The question here concerns GeSnO4 (Cmmm): for what share of Ge replaced by Si is its lattice parameter b equal to 6.4847 Å, within 0.0060 Å? I address it with PBEsol, as implemented in the unnamed code. The available data are limited to the settings 0, 25, 50, 75 and 100 %.

A first calculation at 0 % yields 6.5598 Å. I began at one end of the range of settings, and the result there was too high. All remaining candidates lie on the opposite side, so the second run uses 25 %. It gives 6.5261 Å. On a linear estimate from the last two runs, the target lies at about 56 %. The next run was therefore at 50 %, which is as close as the settings allow, and it gives 6.4882 Å. The result falls within the tolerance, and three runs were enough to reach it.